### Selecting a crystal from crystals that contain boron by its volume per atom

Which of 13 crystals that contain boron has a volume per atom of 18.8 Å³, within 0.4 Å³? I calculate the volume per atom with PBE+U in VASP 6.6.1, one candidate at a time.

For every candidate, the mean atomic mass is known in advance and given below.

```
candidate             mean atomic mass (u)
CaCrB3O7 (Cmme)                         20
Gd6Al23B (I4/mmm)                       52
MnHg4B2O6 (Pnnm)                        75
CrB2O4F (P3_2)                          20
Gd3MnB7 (Cmcm)                          55
SrMn2B2O6 (I-42m)                       29
EuGd3B24 (P4/mmm)                       32
K2MnB4O9 (C2)                           20
EuPt2B2 (C2/c)                         113
Fe2B2O5 (P-1)                           24
EuTmAu8B2 (P6/mmm)                     160
SrCo2B2O7 (C2)                          28
CsCoBO3 (P2_12_12_1)                    42
```

For crystals that contain boron, earlier results link a higher mean atomic mass to a larger volume per atom in most cases. I pick candidates with this in mind.

The search begins with CsCoBO3. Its volume per atom is 15.6 Å³.

Below the target. A crystal with a higher mean atomic mass comes next, MnHg4B2O6 with 75 u, giving 16.2 Å³.

Since this falls short, the next candidate should have a higher mean atomic mass. I choose EuPt2B2, at 113 u, and get 15.5 Å³.

With EuPt2B2 the result went the wrong way, which shows that the mean atomic mass is not the only factor. I carry on. To bring the result up, we pick a crystal with a higher mean atomic mass, namely EuTmAu8B2 at 160 u. The calculation gives 18.7 Å³.

This is the crystal I was looking for, so the search ends here.